This section searches 11 crystals of space group P422 for an elastic constant C11 of 123.4 GPa, with a tolerance of 10.0 GPa. Each candidate is calculated in turn with MACE-MPA-0 using MACE. The table below lists the formation energy of every candidate, taken from earlier calculations.

| candidate | formation energy (eV/atom) |
|---|---|
| ZrHfGe2O8 | -2.686 |
| TaNbSe8 | -0.533 |
| TaNbS8 | -0.547 |
| CoNiW8Si2 | -0.097 |
| TaNbTe8 | -0.350 |
| Mn2ZnIn8Cu | 0.043 |
| HfWTe8 | -0.298 |
| TiWTe8 | -0.248 |
| Mn2In8CuAg | 0.048 |
| HfNbGe2O8 | -2.453 |
| ZrWTe8 | -0.338 |

For crystals of space group P422, earlier results indicate that the formation energy and the elastic constant C11 mostly move in opposite directions: a higher formation energy tends to accompany a smaller value of elastic constant C11. The choice of candidates follows this.

First, Mn2ZnIn8Cu is calculated, giving an elastic constant C11 of 75.1 GPa. Too low a value calls for a lower formation energy, so HfWTe8 (-0.298 eV/atom) follows. It gives 74.6 GPa. Contrary to the rule of thumb, HfWTe8 lies further from the target than the previous candidate. Other factors besides the formation energy evidently matter, and the search goes on. To raise the value, the next candidate is TaNbS8, with a lower formation energy of -0.547 eV/atom. Its result is 120.2 GPa. With this result the search for a crystal matching 123.4 GPa is complete.